This search concerns CsI (CsCl type): which pressure brings its mean nearest-neighbour distance to 3.5981 Å, within 0.0200 Å? Each run is a calculation with SCAN in GPAW. Calculations are possible at 0, 2, 4 and 8 GPa and at no other settings.

A first run is made at 2 GPa. It gives 3.8317 Å.

It is known that pressure usually brings the atoms closer together. With the current value too high, this points to 8 GPa as the next setting, which gives 3.6098 Å. This value meets the tolerance, and no further runs are needed.